Calculations with WC in SIESTA 5.4.2 serve to find the share of Zn replaced by Cd that brings the lattice parameter c of MgZn3O4 (Pm) to 6.0944 Å, to within 0.0300 Å. Calculations are available only at 0, 33.3, 66.7 and 100 %, so the answer must be chosen from these settings.

The search begins at 100 % with a value of 6.1738 Å. The value from the first run, made at a limiting setting, exceeds the target. The search therefore continues on the only side left, where 33.3 % gives 5.8346 Å.

With the target bracketed by the runs at 33.3 % and 100 %, the next run at 66.7 % yields 6.0083 Å. No available setting meets the target. The results for 66.7 % and 100 %, which are neighbouring settings, bracket 6.0944 Å, but neither lies within the tolerance. The closer is 100 %, with 6.1738 Å, and a straight line between the two results reaches 6.0944 Å at about 84 %.

The following table summarizes every run in the sequence in which it was carried out.

```json
[
  {"share replaced (%)": 100, "c (Å)": 6.1738},
  {"share replaced (%)": 33.3, "c (Å)": 5.8346},
  {"share replaced (%)": 66.7, "c (Å)": 6.0083}
]
```